To establish the pressure that gives AlN (wurtzite) a density of 3.302 g/cm³, within 0.004 g/cm³, a series of r2SCAN calculations is run in VASP. Calculations are available only at 0, 1.5, 3, 4.5 and 6 GPa.

A first calculation at 3 GPa yields 3.323 g/cm³. So far the result is too high. It is known that pressure raises the density. The search therefore moves to 1.5 GPa, and the result there is 3.300 g/cm³. This is within the tolerance of the target, and the search ends here. If interpolated between the runs, a value of exactly 3.302 g/cm³ is obtained at approximately 1.63 GPa.